The study seeks the strain along [001] under uniaxial stress at which Zn5Te4Se (Cm) has a minimum direct gap of 7.061 eV, within 0.007 eV. We run LC-ωPBE in VASP to find it. We take the crystal structures as relaxed with r2SCAN and do not relax them again. Runs are available at 0, +1, +2 and +3 % and at no other setting.

The first run, at 0 %, gives 7.091 eV.

With the first run at an end setting already too high, the search continues in the one direction left open. It tries +1 % and obtains 7.060 eV. The result lies within the tolerance, which ends the search after two runs.